We look for a crystal with an isotopically pure lattice thermal conductivity at 300 K of 12.21 W/(m K), within 0.70 W/(m K), among 14 crystals that contain cadmium, calculating one candidate after another with PET-OMat-S in UPET. The candidates and their known values of mean atomic mass are these:

```
candidate           mean atomic mass (u)
BeCdSeS (P3m1)                        58
Zn2CdTe3 (I-4m2)                     104
CdPbP2 (I-42d)                        95
Zn2CdSeS2 (I-4m2)                     64
ZnCd3Se4 (P3m1)                       90
CdGeO3 (R-3)                          47
Mg2ZnCdO4 (P3m1)                      36
Cd3HgTe4 (P-43m)                     131
Cd2SnO4 (Pbam)                        58
GaInCdO4 (Imma)                       52
Cd2SnO4 (Imma)                        58
CdHg2S3 (Imm2)                       102
MgZnCd2O4 (Amm2)                      47
Cd3HgTe2Se2 (P3m1)                   119
```

Among crystals that contain cadmium, a higher mean atomic mass has usually gone together with a lower isotopically pure lattice thermal conductivity at 300 K. That pattern steers the search. The search opens with MgZnCd2O4, and the result is 17.57 W/(m K). That is too high, so the next candidate should have a higher mean atomic mass: Zn2CdSeS2, with 64 u. It gives 12.27 W/(m K). This is the crystal being sought, so the search ends here.